Which of 13 crystals with the half-Heusler structure has a longitudinal speed of sound of 4.6 km/s, within 0.1 km/s? The longitudinal speed of sound is calculated for one candidate at a time with r2SCAN in GPAW 26.7.0. The following values of mean nearest-neighbour distance come from earlier calculations on the candidates.

| candidate | mean nearest-neighbour distance (Å) |
|---|---|
| ZrCoAs | 2.5138 |
| LiMgAs | 2.6738 |
| NbFeBi | 2.6204 |
| AlGaCu | 2.4818 |
| LiZnP | 2.4701 |
| LiCdBi | 2.9681 |
| HfNiGe | 2.5204 |
| ZrCoP | 2.4580 |
| ScAuSn | 2.8011 |
| LiInGe | 2.7343 |
| ScPtSb | 2.7521 |
| NbFeP | 2.3972 |
| LiAlGe | 2.5925 |

Earlier results for crystals with the half-Heusler structure show that those with a larger mean nearest-neighbour distance mostly have a lower longitudinal speed of sound. This guides the choice of the next candidate.

The first candidate is NbFeP, with a longitudinal speed of sound of 7.3 km/s.

The result lies above the target, which points to a larger mean nearest-neighbour distance. The next candidate is ScPtSb, with 2.7521 Å, and it gives 4.6 km/s.

The deviation is within the tolerance. The crystal sought has therefore been found after two runs.